### ZnGa2O4 (spinel): the share of Ga replaced by Sc for a given Debye temperature

This search looks for the share of Ga replaced by Sc that gives ZnGa2O4 (spinel) a Debye temperature of 552.8 K ± 3.0 K. The runs are made with PBE in the unnamed code. Results can be obtained at 25, 50, 75 and 100 % only.

A first calculation at 25 % yields 542.5 K. The first run used an end setting. Its result is too low. So the remaining candidates all lie on one side. The run at 75 % comes next. It yields 571.5 K.

Joined by a straight line, the last two runs reach the target at about 43 %. So the next run is at 50 %, the nearest setting available. It gives 551.5 K. This is within the tolerance. The search ends.